**Target Young's modulus: candidates among crystals of space group P6_3mc**

We search 14 crystals of space group P6_3mc for a Young's modulus of 29.2 GPa, allowing 3.0 GPa. The Young's modulus of each candidate is computed separately with PBE+D3(BJ) in VASP.

Earlier calculations give the volume per atom of each candidate:

| candidate | volume per atom (Å³) |
|---|---|
| GaSe | 24.47 |
| MoTeS | 20.27 |
| HfTe2 | 29.18 |
| TiTeS | 22.26 |
| In2SeS | 27.92 |
| PtS2 | 18.52 |
| SnS2 | 22.57 |
| GaInS2 | 23.80 |
| SnSe2 | 25.52 |
| SnO2 | 13.27 |
| MoSeS | 18.41 |
| YTeCl | 30.27 |
| HfS2 | 21.84 |
| HfTeS | 25.11 |

The choice is guided by earlier results for crystals of space group P6_3mc: where the volume per atom is larger, the Young's modulus is mostly lower.

The first candidate is HfS2, and its Young's modulus comes out as 60.8 GPa.

This is too high, so the next candidate has a larger volume per atom: In2SeS, with 27.92 Å³. It gives 37.9 GPa.

Linear estimate from the last two results: a volume per atom of about 30.23 Å³. The nearest remaining candidate, YTeCl at 30.27 Å³, gives 29.4 GPa.

That meets the target of 29.2 GPa within the tolerance. The search ends here, after three runs.